The aim was to find the pressure at which the density of ZrTiSe4 (P-4m2) reached 5.78 g/cm³, within 0.01 g/cm³. Each run was a PBE+D3(BJ) calculation in the unnamed plane-wave code. Runs were possible only at 0, 0.5, 1 and 2 GPa.

The starting point was 0 GPa, where the value came out as 5.71 g/cm³. The value so far was too low. Since pressure raises the density, the next run used 0.5 GPa, which gave 5.74 g/cm³. From the last two runs, a linear estimate placed the target near 1.17 GPa. The closest setting that could be used was 1 GPa, where the value was 5.78 g/cm³. Since this lay within the tolerance, the search was complete.